Using PET-OMat-S in UPET 0.3.1, we determined the share of Si replaced by Ge required for the lattice parameter b of Pd3PtSi4 (Cmc2_1) to equal 12.1521 Å within 0.0200 Å. Runs are available at 0, 25, 50, 87.5 and 100 % and at no other settings.

The first run was performed at 87.5 % and gave 12.5795 Å. The value is too high, and one point alone does not indicate the direction of the trend. A second run at 100 % gave 12.6100 Å. The value departed further from the target, so the search was reversed and a calculation at 50 % gave 12.4195 Å. Since the step did not go far enough, the next point was taken beyond it, at 0 %, giving 12.1622 Å. With this value inside the tolerance, the search was concluded.